Screening crystals that contain gallium for a chosen effective electron mass

Out of 10 crystals that contain gallium, which one has an effective electron mass of 0.586 mₑ within 0.020 mₑ? Candidates are calculated one at a time with PBEsol in VASP to answer this.

For each candidate, the band gap is known from previous calculations and is shown below.

| candidate | structure | band gap (eV) |
|---|---|---|
| Ga4GeO8 | C2/m | 2.3 |
| Ga4InBN6 | Cm | 1.4 |
| Y2AlGa2N5 | R-3m | 0.9 |
| KNaGa2O4 | P-1 | 3.0 |
| ZnGa4As4S | R3m | 0.5 |
| ScAlGa2N4 | P2/m | 1.3 |
| YGa2N3 | P-3m1 | 1.1 |
| Na6AlGaF12 | R-3m | 5.7 |
| Al2Ga3As5 | Imm2 | 1.0 |
| Ga3AsP2O12 | C2 | 3.7 |

Among crystals that contain gallium, earlier results indicate that a larger band gap usually goes with a larger effective electron mass. That trend is used to guide the search. Starting with KNaGa2O4, the calculation gives 0.303 mₑ. As the result lies below the target, the search continues with Na6AlGaF12, where the band gap is larger at 5.7 eV, and obtains 0.577 mₑ. This is the crystal we were looking for, so the search stops here.